Out of 15 crystals that contain sulfur, we want the one with a minimum direct gap of 1.8 eV within 0.1 eV. The minimum direct gap comes from HSE06 calculations in VASP, done candidate by candidate. The atomic positions and cell shapes used here were obtained earlier with PBEsol. Below is the mean atomic mass of each candidate, known before the search starts.

| candidate | mean atomic mass (u) |
|---|---|
| Ta3VS10 (Amm2) | 65.31 |
| TlBiS2 (R-3m) | 119.37 |
| CuSbS2 (P3m1) | 62.36 |
| CdPbS2 (Pmn2_1) | 95.93 |
| Bi4Te3S3 (Cm) | 131.49 |
| Mg3Cd3Se5S (P3m1) | 69.76 |
| Mg2SeS (P-4m2) | 39.91 |
| AgBi2S3Br (P2_1/m) | 100.27 |
| Cd2SO (P3m1) | 68.22 |
| In2Cu2Te3S (C2) | 96.45 |
| Y2MgS4 (spinel) | 47.19 |
| Cd2TeS (P6_3mc) | 96.12 |
| TiS2 (I-42d) | 37.33 |
| ZnHgS2 (R3m) | 82.52 |
| MgZn2CdS4 (P3m1) | 49.46 |

A useful guide for crystals that contain sulfur: in earlier results, a higher mean atomic mass mostly came with a smaller minimum direct gap. We choose candidates with this in mind. Our first calculation is for CdPbS2: 2.2 eV. Too high. The next candidate is AgBi2S3Br, with a higher mean atomic mass of 100.27 u, and it gives 2.0 eV. That is too high, so next we take a crystal with a higher mean atomic mass: TlBiS2, whose mean atomic mass is 119.37 u. It gives 0.7 eV. No crystal was found in this search. The rule we followed, read together with the values calculated so far, puts the mean atomic mass of the wanted crystal between 100.27 u and 119.37 u. We have no untried candidate in that interval, so the search stops. Of everything computed, AgBi2S3Br came nearest, with 2.0 eV.